Screening of crystals that contain germanium for a target bulk modulus

Calculations with PET-MAD-S 1.6 in UPET 0.3.1 are used to find, among 12 crystals that contain germanium, a crystal whose bulk modulus equals 202 GPa to within 7 GPa. Only one candidate is calculated at a time. Earlier calculations provide the volume per atom of every candidate, as summarised in the table below.

| candidate | volume per atom (Å³) |
|---|---|
| WGe2SnO8 (Cmm2) | 10.61 |
| Si2Ge3Sn (C222_1) | 23.57 |
| Si2Ge (P-3m1) | 20.97 |
| HfSi3Ge2N8 (Cm) | 9.67 |
| SiGe6Sn5 (P31m) | 27.53 |
| LiBe2Ge2 (P4/nmm) | 14.44 |
| PtGe4 (Ccce) | 17.83 |
| TaSi4Ge4C (R3m) | 19.29 |
| CuAg5Ge2 (Pm) | 16.59 |
| SiGe2SnO8 (Immm) | 9.65 |
| Li2ZnGeTe2Se2 (P1) | 26.48 |
| Ge3N4 (I-43d) | 11.24 |

For crystals that contain germanium, a larger volume per atom has been found in earlier results to go mostly with a lower bulk modulus, and the selection was guided accordingly. For SiGe2SnO8, the first candidate, the bulk modulus is calculated to be 233 GPa. Since the value is too high, the search moves to a larger volume per atom. For Ge3N4, with 11.24 Å³, 206 GPa is obtained. This crystal is thus the one sought, and no further candidates were calculated. In total, two runs were made.